The search covers 12 crystals of space group Fm-3m and seeks a minimum direct gap of 4.3 eV, within 0.3 eV. Each step is one HSE06@PBE calculation in GPAW. Before these calculations, each structure was relaxed with r2SCAN.

The table lists the known mean atomic mass of each candidate.

| candidate | mean atomic mass (u) |
|---|---|
| Na2YAgBr6 | 72.2 |
| CsTlF3 | 78.9 |
| Sr2NbInO6 | 47.9 |
| K2TaSbO6 | 47.7 |
| Sr2HfGeO6 | 52.2 |
| Na3YBr6 | 63.7 |
| Rb2GeF6 | 39.7 |
| Rb2InAgCl6 | 60.6 |
| Tl2SiF6 | 61.2 |
| Rb3Sb | 94.5 |
| Sr2YSbO6 | 48.2 |
| RbKMg2F6 | 28.7 |

In earlier results for crystals of space group Fm-3m, mean atomic masses and minimum direct gaps mostly move in opposite directions. A higher mean atomic mass thus suggests a smaller minimum direct gap.

First candidate: Tl2SiF6, with 6.0 eV.

To lower the result, the next crystal has a higher mean atomic mass: CsTlF3, 78.9 u, giving 3.8 eV.

A linear estimate puts the target at a mean atomic mass of about 74.9 u. Na2YAgBr6, at 72.2 u, is the nearest remaining candidate and gives 4.1 eV.

This matches the target of 4.3 eV, so this crystal is the one sought. The search ends after three runs.